Finding the pressure at which ZrPdF6 (R-3) reaches a target refractive index at 589 nm

At which pressure does the refractive index at 589 nm of ZrPdF6 (R-3) reach 1.490, within 0.005? This section answers the question with r2SCAN calculations in VASP. Calculations are available only at 0, 1.5, 3, 4.5 and 6 GPa.

At 0 GPa, the starting point, the value is 1.391. A value that is too low at the extreme setting of the range leaves only one direction open. The search continued with 1.5 GPa and obtained 1.465. Since the last step did not go far enough, the setting is advanced to 3 GPa, which yields 1.488. This satisfies the tolerance around the target 1.490, and the search concludes after three runs.